This entry determines the pressure at which CdSe (wurtzite) attains a lattice parameter a of 4.24 Å, within a tolerance of 0.01 Å. The calculations use PBEsol and were run in GPAW. Only the settings 0, 1, 2 and 4 GPa are accessible to calculation.

At 0 GPa, the starting point, the result is 4.30 Å. The value obtained so far is too high. Since pressure usually shortens the lattice parameters, the next run is made at 1 GPa, which gives 4.27 Å. According to a straight line through the last two points, the target lies at about 2.0 GPa. Of the available settings, 2 GPa is nearest. It yields 4.24 Å. The deviation from the target is within the tolerance, and the search ends here.

A complete list of the runs, arranged in the order in which they were made, is given below.

```
pressure (GPa),a (Å)
0,4.30
1,4.27
2,4.24
```